## Locating the biaxial strain in the (0001) plane at which SrCa2As2 (P-3m1) attains a prescribed volume per atom

This section follows a search for the biaxial strain in the (0001) plane that gives SrCa2As2 (P-3m1) a volume per atom of 29.86 Å³, within 0.06 Å³, the volume per atom being calculated with r2SCAN in the unnamed plane-wave code. Only the settings -2.4, -1.2, 0, +1.2 and +2.4 % are open to calculation, which means that the value in question has to be located within this fixed set.

A first calculation at 0 % yields 30.60 Å³. It is known that stretching a crystal usually gives it more volume. With the current value too high, this fixes the side on which the search must continue, and the run with −2.4 % returned 29.88 Å³. The result falls within the tolerance of the target, and the search is complete after two runs.